**Crystals that contain tungsten: selection by minimum direct gap**

The search covers 10 crystals that contain tungsten and seeks a minimum direct gap of 1.1 eV, within 0.1 eV. Each step is one r2SCAN+rVV10 calculation in the unnamed plane-wave code.

From earlier calculations, the candidates have the following volumes per atom:

```
candidate        volume per atom (Å³)
W2MoO6 (P3m1)                   11.24
W4S3O5 (Cm)                     14.69
W4SeS7 (P3m1)                   18.42
WMoSe2S2 (P3m1)                 19.33
Li2WGeO6 (P4/m)                  9.99
Li2WPbO6 (P4/m)                 11.87
WMoSe4 (Pmma)                   20.67
Cr3WO12 (Pm)                    11.66
W2Te3Se (P3m1)                  24.32
WTe2 (R3m)                      25.90
```

The choice uses a trend from earlier results for crystals that contain tungsten: where the volume per atom is larger, the minimum direct gap is mostly smaller.

Cr3WO12 is calculated first and gives 1.7 eV. Since the value is too high, the next candidate has a larger volume per atom: WMoSe2S2, with 19.33 Å³. Result: 1.1 eV. That is the crystal we were looking for, found after two runs.